Calculations with PBE in VASP were used to find the pressure at which ScAlGa2O6 (Cm) attains a band gap of 3.013 eV, within 0.030 eV. Only the values 0, 2.5, 5 and 10 GPa can be sampled in the calculations.

The first run, at 0 GPa, gave 2.708 eV.
Since the first run, at the outermost setting, gave too low a value, only one direction was left open. Accordingly, 2.5 GPa was examined next, and 2.869 eV was obtained.
A straight line through the last two runs reaches the target at about 4.7 GPa. The nearest available setting, 5 GPa, gave 3.026 eV.
As this falls within the tolerance, no further settings were examined.